### GaIn3O6 (R3): finding the biaxial strain in the (11-20) plane that gives the wanted density

This entry records a search over biaxial strain in the (11-20) plane for GaIn3O6 (R3). The target is a density of 6.934 g/cm³, within 0.020 g/cm³, and each run is a PBEsol calculation in the unnamed plane-wave code. The available runs cover -2.4, -1.2, 0, +1.2 and +2.4 % and nothing in between.

The first run, at 0 %, gives 7.113 g/cm³. With the value too high, I used what is known from physics: stretching a crystal usually lowers its density. That pointed me to +1.2 %, and the run gave 7.021 g/cm³. A straight line through the last two runs reaches the target at about +2.3 %. The nearest setting available is +2.4 %, which gives 6.934 g/cm³. That is close enough, so no further runs were needed.